The target is a band gap of 2.554 eV for ScAl2InN4 (P3m1), with a tolerance of 0.010 eV. The biaxial strain in the (10-10) plane is varied between runs, each calculated with HSE06 in the unnamed code. Before these calculations, the structures were relaxed with PBE. At settings other than -1, 0, +1 and +2 %, no runs could be done.

The calculation at 0 % serves as a starting point and gives 2.678 eV.

Being too high, the result calls for a change of setting whose direction is not yet known. The run at +2 % gives 2.435 eV.

A linear estimate from the last two results places the target near +1.0 %. The run is made at +1 %, the closest available setting, and yields 2.556 eV.

This result is close enough to the target of 2.554 eV, so the search stops here, after three runs in total.